# Matching a set energy above the bulk within sheets that contain lead

Which of 11 sheets that contain lead has an energy above the bulk of 0.345 J/m², within 0.010 J/m²? The energy above the bulk is calculated for one candidate at a time with PBE+D3(BJ) in VASP.

The table lists the mean nearest-neighbour distance of every candidate, taken from earlier calculations.

```
candidate	form	mean nearest-neighbour distance (Å)
HgPbTeSe	2 layers	2.81
Sn3PbO4	3 layers	2.24
Al2GePbI2	single layer	2.83
CdPbTe2	3 layers	2.90
MgPb3I8	single layer	3.11
SnPbO2	5 layers	2.28
PbI2	2 layers	3.24
Tl2GePbTe2	single layer	2.82
SiPbAs2	2 layers	2.46
TaPbPCl	single layer	2.54
MnPbI2Cl2	single layer	2.75
```

Trend from earlier results, limited to sheets that contain lead: larger mean nearest-neighbour distance, mostly lower energy above the bulk. Candidates are picked accordingly. The search starts with PbI2, which gives 0.202 J/m². Since the value is below the target, a candidate with a smaller mean nearest-neighbour distance follows: CdPbTe2, at 2.90 Å. Result: 0.342 J/m². This crystal meets the criterion, so no further candidates are checked.